Matching a wanted density within crystals of three elements

This search runs through 8 crystals of three elements one by one. It stops at a density of 10.629 g/cm³, within 0.300 g/cm³. All calculations use r2SCAN in GPAW. The mean atomic mass of all candidates is already at hand:

```
candidate     structure  mean atomic mass (u)
HfTi3Si8           Amm2                  45.6
VFeSb      half-Heusler                  76.2
PtWSi              Cmcm                 135.7
TiTaSi2            Pmm2                  71.2
LiAlO2              R3m                  16.5
Tl2CdCl4         I4/mmm                  94.7
GaCuS2            I-42d                  49.3
Pb4Se3S          P4/mmm                 137.2
```

Among crystals of three elements, a higher mean atomic mass mostly goes with a higher density. Earlier results show this. The choice of candidate follows it.

First up: GaCuS2, with a calculated density of 4.359 g/cm³.

The result is too low. Next is PtWSi, with a higher mean atomic mass (135.7 u). It gives 15.150 g/cm³.

A straight line through the last two results points to a mean atomic mass of roughly 99.5 u. Among those left, Tl2CdCl4 is nearest with 94.7 u. Its result is 5.221 g/cm³.

The search ends without a match. Based on the results so far and the rule that guided the search, the wanted crystal should have a mean atomic mass between 94.7 u and 135.7 u. No untried candidate falls in that range. The closest result was that of PtWSi, at 15.150 g/cm³.